**A search of crystals that contain ruthenium for a specified mean nearest-neighbour distance**

Which of 12 crystals that contain ruthenium has a mean nearest-neighbour distance of 2.54 Å, within 0.02 Å? We calculated the mean nearest-neighbour distance with SCAN in VASP 6.6.1, one candidate at a time.

The known values of the mean atomic mass for the candidates are given in the following table.

| candidate | structure | mean atomic mass (u) |
|---|---|---|
| HfRu | CsCl type | 140 |
| Sr2HfRuO6 | P4/mmm | 55 |
| ZrNbRu2Si2 | Pm | 74 |
| FeRuSi4 | Pmma | 45 |
| ZrNiRuSi2 | I-4m2 | 61 |
| Sr2TiRuO6 | I4/m | 42 |
| Fe7Ru | P-6m2 | 61 |
| RuSi | CsCl type | 65 |
| ScRu2 | P6_3/mmc | 82 |
| NiIrRu2 | P-6m2 | 113 |
| Al3NiIrRu | P3m1 | 72 |
| LaRu2 | cubic Laves | 114 |

Earlier results for crystals that contain ruthenium show that those with a higher mean atomic mass mostly have a larger mean nearest-neighbour distance. This trend was used to guide the choice among the candidates.

The first candidate, RuSi, gives a mean nearest-neighbour distance of 2.51 Å. To raise the result, we selected a crystal with a higher mean atomic mass: Al3NiIrRu, at 72 u. Its calculation yields 2.51 Å. The value lies below the target. The next candidate, ZrNbRu2Si2, has a higher mean atomic mass of 74 u and gives 2.53 Å. With the tolerance met, this crystal is identified as the one sought.